Out of 11 crystals of space group C2/m that contain tungsten, which one comes to a maximum zone-centre phonon frequency without LO shift of 320.73 cm⁻¹, within 20.00 cm⁻¹? We check the candidates one after another with SevenNet-l3i5 in SevenNet 0.13.0. The table below collects the mean nearest-neighbour distance of each candidate, taken from earlier calculations.

```
candidate   mean nearest-neighbour distance (Å)
Fe2WB3                                    1.980
ZrAl6W                                    2.703
Zr2Cr2ReW                                 2.715
Ga3WMo2O12                                1.950
HfGa6W                                    2.700
HfWMo2N4                                  2.158
In3WMo2O12                                2.013
WMo3Si8                                   2.604
TaGa6W                                    2.674
Zr2Nb2ReW                                 2.882
CrWSi4                                    2.533
```

For crystals of space group C2/m that contain tungsten, earlier results show that mean nearest-neighbour distance and maximum zone-centre phonon frequency without LO shift tend to move in opposite directions: a larger mean nearest-neighbour distance mostly means a lower maximum zone-centre phonon frequency without LO shift. We use this to pick the next candidate.

The first candidate is WMo3Si8, with a maximum zone-centre phonon frequency without LO shift of 468.50 cm⁻¹. The result is above the target, so we turn to a crystal with a larger mean nearest-neighbour distance, namely Zr2Nb2ReW (2.882 Å), which gives 263.10 cm⁻¹. The linear estimate from the last two results is a mean nearest-neighbour distance of about 2.804 Å. That makes Zr2Cr2ReW, with 2.715 Å, the nearest remaining match, and it gives 307.23 cm⁻¹. So this is the crystal we set out to find, and it took three runs to get there.